## Required biaxial strain in the (010) plane for a target band gap in NaAlAsI (Fmmm)

The band gap of NaAlAsI (Fmmm) depends on the biaxial strain in the (010) plane. Target: 1.121 eV, tolerance 0.006 eV. Each run is a PBE calculation in VASP. Results can be obtained only for -1, -0.5, 0, +0.5 and +1 %.

Run 1 at -1 % gives 1.181 eV. Too high on the first run, which used an end setting. The remaining settings all lie on one side. Next: 0 %. Result: 1.122 eV. That meets the target of 1.121 eV within the tolerance. No further runs are needed.